Which of 14 crystals of three elements has a basal-plane lattice thermal conductivity at 300 K of 36.4 W/(m K), within 1.0 W/(m K)? To answer this, the basal-plane lattice thermal conductivity at 300 K of one candidate after another is calculated with PET-OMat-S+D3(BJ) in UPET. The transverse speed of sound of each candidate is already known from earlier calculations and is listed in the table below.

```
candidate        transverse speed of sound (km/s)
Ga2AsP (P-4m2)                                3.1
Al3As2P (P3m1)                                3.5
LaScO3 (P-6m2)                                2.9
Ga7Sb3As4 (R3m)                               2.5
Zn2BeS3 (R3m)                                 3.2
Zn3CdO4 (P-4m2)                               2.2
KCdP (P4/nmm)                                 2.1
Mg2PI (R-3m)                                  2.8
YGaN2 (P-4m2)                                 2.5
ZnSiN2 (R-3m)                                 4.0
In7Sb3As4 (R3m)                               1.9
Ga4In3P7 (R3m)                                2.9
Zn2BeS3 (P3m1)                                3.2
AlInAs2 (P-4m2)                               2.5
```

Previous work on crystals of three elements indicates that a higher transverse speed of sound usually accompanies a higher basal-plane lattice thermal conductivity at 300 K. This relation helps decide which candidate to try next.

We begin with AlInAs2, for which the calculation gives 22.1 W/(m K).

Since the last result is too low, Ga2AsP is chosen next for its higher transverse speed of sound of 3.1 km/s. The calculation gives 37.0 W/(m K).

This crystal meets the requirement, and the search is complete after two runs.